# Search for a specific volume per atom among crystals that contain silicon

To find a volume per atom of 22.5 Å³, within 0.8 Å³, among 14 crystals that contain silicon, I ran PBE calculations in VASP 6.6.1 for one candidate after another. Each candidate's mean atomic mass, which was available beforehand, is given below.

```
candidate   structure  mean atomic mass (u)
HoSiI4          F-43m                 116.8
Si2C3              P1                  18.4
Lu2Si3P        P6/mmm                  77.5
Si5C             Pmmm                  25.4
Mo3Si      Cu3Au type                  79.0
SiN2         P6_3/mmc                  18.7
SiGe3            R-3m                  61.5
RuSi6              Pm                  38.5
SiSn2            P3m1                  88.5
Al3SiSe4       I4/mmm                  53.1
Si4N            Pm-3m                  25.3
Si2N               P2                  23.4
SiC              Pnma                  20.0
Si2Ge          P2_1/m                  42.9
```

Earlier results for crystals that contain silicon show that those with a higher mean atomic mass mostly also have a larger volume per atom, and this is used to guide the choice of candidates.

Starting with Al3SiSe4, the result is 20.4 Å³. Since the result is below the target, I chose a crystal with a higher mean atomic mass, namely SiGe3 (61.5 u), which gave 22.8 Å³. This is the crystal in question, and the search ends after two runs.